Finding the share of Y replaced by Lu that gives YPtSb (half-Heusler) a chosen band gap

At which share of Y replaced by Lu does the band gap of YPtSb (half-Heusler) come to 0.296 eV, within 0.020 eV? I used optB88-vdW calculations in CP2K to find out. For the structures I relied on a prior relaxation with PBEsol. Calculations are possible at 0, 25, 50 and 100 % only, and at no other setting.

I started at 100 %, which gives 0.000 eV. My first run used a setting at one end of the range, and its value came out too low. That leaves only the settings on one side, so I ran 25 % next. It gives 0.287 eV. This is within the tolerance, so I ended the search here.